Search for a target electron affinity among films with (001) faces that contain oxygen

Target: an electron affinity of 2.97 eV (tolerance 0.10 eV) among 10 films with (001) faces that contain oxygen. I run PBEsol in Quantum ESPRESSO 7.5 on one candidate after another. The geometries come from an earlier relaxation with PBE. I collect the band gap of each candidate from earlier calculations in the table below.

```
candidate,crystal structure,film,band gap (eV)
ScTaO4(001),P2/c,7.7 Å,2.99
MgHf2O5(001),Cmcm,15.7 Å,3.59
HfSiO4(001),I4_1/a,10.5 Å,4.60
GeO2(001),–,"7 Å, Ge at the surface",0.45
ZrHfO4(001),P2_1/c,10.8 Å,3.53
ZrGeSeO3(001),–,"11 Å, Se at the surface",0.25
Hf2Ge3O10(001),–,"7 Å, Hf at the surface",1.44
SiO2(001),P4_12_12,8.9 Å,3.53
Ti2Ge3O10(001),–,"7 Å, Ti at the surface",1.55
ZrGeSO3(001),–,"11 Å, S at the surface",1.05
```

In earlier results for films with (001) faces that contain oxygen, band gaps and electron affinities mostly move in opposite directions, a larger band gap with a smaller electron affinity. That guides which candidate I try. First candidate: GeO2(001). Its electron affinity comes out as 6.65 eV. Too high. I switch to a larger band gap, choosing MgHf2O5(001) at 3.59 eV: 1.88 eV. The linear estimate from the last two results is a band gap of roughly 2.87 eV. The closest remaining candidate is ScTaO4(001), at 2.99 eV. Result: 3.53 eV. That is above the target. I move to a larger band gap and take ZrHfO4(001) (3.53 eV), which gives 3.03 eV. That is the one. I stop here.